Searching among crystals of space group P4/mmm for a target longitudinal speed of sound

We want a crystal with a longitudinal speed of sound of 6.378 km/s, within 0.200 km/s, from a list of 12 crystals of space group P4/mmm. Method: PET-MAD-S 1.6, program: UPET, one candidate per run. The table below gives the mean nearest-neighbour distance of each candidate, taken from earlier calculations.

```
candidate   mean nearest-neighbour distance (Å)
ScH2F                                    1.9635
La2MgZn                                  3.3480
LiPb                                     3.0701
HfWO4                                    2.1426
HfTiCN                                   2.2159
TiNbAl5Cu                                2.6929
InAu2Pd                                  2.8483
CdSnTeS                                  2.8842
NbCu2Ir                                  2.6190
BaSrH4                                   2.5969
BaNa4S2Cl2                               2.7837
BaSrF4                                   2.5607
```

The choice is guided by earlier results for crystals of space group P4/mmm, where a larger mean nearest-neighbour distance mostly came with a lower longitudinal speed of sound. The first run is BaSrF4, giving 4.840 km/s. That falls short. Trying a smaller mean nearest-neighbour distance with HfWO4 (2.1426 Å) gives 6.394 km/s. That matches 6.378 km/s within the tolerance, so this is our crystal.